Among 14 crystals of space group P31m that contain nitrogen, we look for one with an elastic constant C11 of 248 GPa, within 4 GPa. We calculate candidates one by one with PET-OMat-S in UPET 0.3.1. From earlier calculations, each candidate has the following mean nearest-neighbour distance:

| candidate | mean nearest-neighbour distance (Å) |
|---|---|
| In6AsN5 | 2.2246 |
| Y3Al2InN6 | 2.0406 |
| Ga6AsN5 | 2.0174 |
| Sc5AlN6 | 2.0646 |
| ScIn5N6 | 2.1541 |
| Ga3InBi2N6 | 2.0648 |
| Al2Ga3InN6 | 1.9472 |
| GaIn5N6 | 2.0931 |
| In5BN6 | 1.9261 |
| Al3Ga3As2PN3 | 2.0692 |
| Sc3Al3In5BN12 | 1.9410 |
| Sc2Ga3InN6 | 2.0096 |
| Sc3Al2InN6 | 1.9930 |
| Al6AsN5 | 1.9517 |

The choice follows a trend seen in earlier results for crystals of space group P31m that contain nitrogen. Those with a larger mean nearest-neighbour distance mostly have a lower elastic constant C11.

Our first choice, Ga3InBi2N6, yields 187 GPa. We need a higher value, so we choose Al6AsN5, with a smaller mean nearest-neighbour distance of 1.9517 Å. Its result is 278 GPa. A linear estimate from the last two results points to a mean nearest-neighbour distance of about 1.9890 Å. We take Sc3Al2InN6, at 1.9930 Å the closest remaining candidate, and obtain 246 GPa. The result lies within the tolerance of the target, which makes this the crystal we seek.